**Search over biaxial strain in the (001) plane for the target density of Ba2MgWO6 (Fm-3m)**

The task is to determine the biaxial strain in the (001) plane that brings the density of Ba2MgWO6 (Fm-3m) to 7.00 g/cm³ within 0.01 g/cm³. All runs use optB88-vdW in SIESTA 5.4.2. Only the settings -1.6, -0.8, 0, +0.8 and +1.6 % can be run.

At 0 %, the first result is 7.07 g/cm³. The current value is too high. Since stretching a crystal usually lowers its density, the next run uses +1.6 %. It gives 6.93 g/cm³. From a straight line through the two latest results, the target falls at roughly +0.80 %. The closest available setting is +0.8 %. It yields 7.00 g/cm³. This satisfies the tolerance, so no further runs are needed. Total: three runs.